The question is which of 11 crystals of four elements reaches an effective electron mass of 0.38 mₑ, within 0.02 mₑ. Each candidate is calculated in turn, with r2SCAN in VASP. The candidates and their minimum direct gap, as known from earlier calculations, are as follows.

```
candidate,structure,minimum direct gap (eV)
NaZr2BiO6,P4mm,3.31
Al3In2B3N8,Pm,2.38
Zn5Hg2Te6Se,Imm2,0.82
BaSrSb2O6,Cm,2.03
Mg3Zn2CdO6,P3m1,1.42
GaBSbAs,R3m,1.08
Mg2GeSnO6,Cc,2.85
Zn6Te2Se3S,P3m1,0.92
Ga2InAsP2,I-4m2,1.17
Mg2SiGeO6,C2/m,4.53
ZrPbBi2O6,Pmm2,1.47
```

Among crystals of four elements, a larger minimum direct gap mostly goes with a larger effective electron mass, according to earlier results. We use this to choose the next candidate.

1. Zn5Hg2Te6Se is calculated first. The effective electron mass is 0.08 mₑ.
2. This is too low. The next choice is BaSrSb2O6, whose minimum direct gap is larger, at 2.03 eV. It gives 0.31 mₑ.
3. A straight line through the last two results puts the target at a minimum direct gap of about 2.40 eV. Of the candidates left, Al3In2B3N8 comes nearest with 2.38 eV, and it gives 0.33 mₑ.
4. A linear estimate places the target near a minimum direct gap of 3.25 eV. The next candidate is NaZr2BiO6 (3.31 eV), the closest of those remaining, with a result of 1.00 mₑ.
5. A straight line through the last two results puts the target at a minimum direct gap of about 2.45 eV. Closest among those left is Mg2GeSnO6 (2.85 eV), which gives 0.39 mₑ.

This crystal meets the target. The search is complete.